Here's a search for the share of Sr replaced by Mg at which SrO (rock salt) has a longitudinal speed of sound of 7.19 km/s (tolerance 0.10 km/s). All runs are r2SCAN, done in VASP. The calculations can only be done at 0, 25, 50 and 75 %. Any answer has to come from that set.

The first run, at 25 %, gives 6.41 km/s. Too low. With only one point it isn't clear which way to move, so I tried 75 % next and got 8.13 km/s. A straight-line fit to the last two runs points to about 48 %. The nearest setting is 50 %, with a result of 7.13 km/s. This one is inside the tolerance, which ends the search.

The table below gathers every run from the steps above, in chronological order.

```
share replaced (%),longitudinal speed of sound (km/s)
25,6.41
75,8.13
50,7.13
```